We ask at which biaxial strain in the (001) plane the volume per atom of NiRu3 (Pmm2) reaches 13.167 Å³, within 0.010 Å³. We answer this with CHGNet 0.3.0 calculations in the chgnet package. Calculations are available only at -1.5, -0.75, 0, +0.75 and +1.5 %.

At 0 %, the first calculation yields 13.278 Å³. The result to date is too high. The next step follows from the fact that stretching a crystal usually gives it more volume. Setting −1.5 % gives 13.166 Å³. It matches 13.167 Å³ within the tolerance. The search ends after two runs.